The search covers 11 crystals of space group P-6m2 for a volume per atom of 13.66 Å³, within 0.10 Å³. Each candidate is run separately with MACE-MPA-0 in MACE 0.3.16.

Below, the mean atomic mass of each candidate, known in advance.

```
candidate   mean atomic mass (u)
Al3Cu3Ru2                  59.22
TiWSi2                     71.97
TaNb2MoP4                  73.33
BaSrNi2S6                  53.47
HfTa6SiC4                 111.69
ZnGa2GeO6                  37.34
YGaIn2O6                   48.43
VPd4Ge                     91.54
Na2LiNbO4                  26.23
Al2CdSnO6                  38.11
Pd2Ru2SiGe                 85.95
```

For crystals of space group P-6m2, earlier results suggest that the volume per atom is mostly larger where the mean atomic mass is higher, so the choice follows the mean atomic mass.

TiWSi2 comes first. Its volume per atom is 14.65 Å³. To come down, the next choice is Al3Cu3Ru2, whose mean atomic mass of 59.22 u is lower. It gives 14.60 Å³. This is too high. The next candidate should have a lower mean atomic mass. YGaIn2O6, at 48.43 u, gives 13.64 Å³. The result meets the target of 13.66 Å³, which ends the search with this crystal.